## Screening of films that contain tungsten by work function

Target: work function of 5.49 eV, within 0.04 eV, among 10 films that contain tungsten. Method r2SCAN+SOC, program unnamed, one candidate per run. Values of mean nearest-neighbour distance for the candidates are known from earlier calculations and are given in the following table.

| candidate | crystal structure | film | mean nearest-neighbour distance (Å) |
|---|---|---|---|
| W3Mo(010) | Cmmm | 4.5 Å | 2.5943 |
| NbW(010) | Cmmm | 13.5 Å | 2.7458 |
| Ta4W(100) | I4/m | 3.6 Å | 2.6658 |
| Zr2WSi2(100) | P4/mbm | 10.0 Å | 2.5776 |
| Nb2W(001) | I4/mmm | 19.4 Å | 2.7675 |
| WB3(10-10) | R-3m | 7.5 Å | 1.8169 |
| WGe2(101) | I4/mmm | 6.1 Å | 2.6398 |
| Ta3WMo2(101) | P4/mmm | 9.1 Å | 2.6904 |
| Ta8W(100) | I4/mmm | 19.6 Å | 2.7791 |
| Ti2ReWSi2(10-10) | – | 8 Å, W at the surface | 2.4900 |

In earlier results for films that contain tungsten, the work function is mostly smaller where the mean nearest-neighbour distance is larger. This was taken as a guide for the search among films that contain tungsten. Nb2W(001) is calculated first: 3.84 eV. The value falls short of the target. A smaller mean nearest-neighbour distance is chosen, that of Ti2ReWSi2(10-10) (2.4900 Å), giving 4.60 eV. Too low. Next is WB3(10-10), whose mean nearest-neighbour distance is smaller (1.8169 Å). Result: 5.52 eV. This matches the target within the tolerance, and the search ends with this crystal.